The task is to find which of 11 films that contain tellurium has an ionisation energy of 4.84 eV, within 0.04 eV. The ionisation energy is calculated for one candidate at a time with PBEsol in GPAW. The table below lists the band gap of the candidates, taken from previous calculations.

| candidate | crystal structure | film | band gap (eV) |
|---|---|---|---|
| MgCdTe2(11-20) | P3m1 | 6.9 Å | 2.2 |
| GeSnTeS(11-20) | R3m | 4.2 Å | 1.0 |
| BaSrTe2(110) | – | 10 Å, Sr at the surface | 1.6 |
| GeTe(001) | P4/nmm | 13.3 Å | 0.4 |
| BiSbTe2S(010) | Cm | 8.4 Å | 0.5 |
| Ge3Sn2Te3S2(010) | Cm | 6.2 Å | 0.3 |
| Pb4TeSe3(100) | C2/m | 7.1 Å | 0.2 |
| CdPbTeSe(11-20) | R3m | 6.4 Å | 1.6 |
| AgAuTe(100) | Cmcm | 4.4 Å | 1.9 |
| Mg2Zn3Te5(100) | Imm2 | 4.4 Å | 2.6 |
| TaBiTe4(100) | Pmn2_1 | 7.8 Å | 0.5 |

The choice is guided by a trend seen in earlier results for films that contain tellurium: where the band gap is larger, the ionisation energy is mostly higher as well. The search began with Ge3Sn2Te3S2(010). Its ionisation energy came out as 4.53 eV. The value lies below the target. The next calculation was for GeSnTeS(11-20), which has a larger band gap (1.0 eV), and the result was 4.85 eV. The result matches the target of 4.84 eV, so this is the crystal that was looked for. The search took two runs.